The question addressed here is which of 13 crystals that contain fluorine reaches a band gap of 7.348 eV, with a tolerance of 0.300 eV. It is answered by calculating the band gap with LDA in VASP, candidate by candidate. The crystal structures had been relaxed with PBE before these calculations were performed. Each candidate is listed below with its previously known mean atomic mass.

```
candidate  structure  mean atomic mass (u)
Tl2SnF6        P-3m1                    71
BaClF         P4/nmm                    64
CaF2            Pnma                    26
VNiF             R3m                    43
LiF        rock salt                    13
Ag2BrF          R-3m                    79
K2AgF4          Cmmm                    37
CsTlSnF6        P3m1                    63
NaLi3F4        Pm-3m                    15
YSc2F9         P-3m1                    29
Ba3CaF8        Pm-3m                    50
Pb2PF           R-3m                   116
K2MgF4        I4/mmm                    25
```

Previous results for crystals that contain fluorine suggest that the band gap is mostly smaller when the mean atomic mass is higher, and the candidates are chosen accordingly. For the first candidate, Ba3CaF8, the calculation yields 5.688 eV. With the value too low, K2AgF4 is chosen next for its lower mean atomic mass of 37 u. The calculation returns 0.000 eV. The calculation for K2AgF4 does not follow the rule of thumb, as the result moves away from the target. Other factors besides the mean atomic mass therefore play a part, and further candidates are examined. With the value too low, LiF is chosen next for its lower mean atomic mass of 13 u. The calculation returns 8.581 eV. A linear estimate from the two most recent results places the target near a mean atomic mass of 16 u. The closest remaining candidate is NaLi3F4 (15 u), which yields 7.341 eV. The deviation from the target is within the tolerance, which identifies this crystal as the one sought.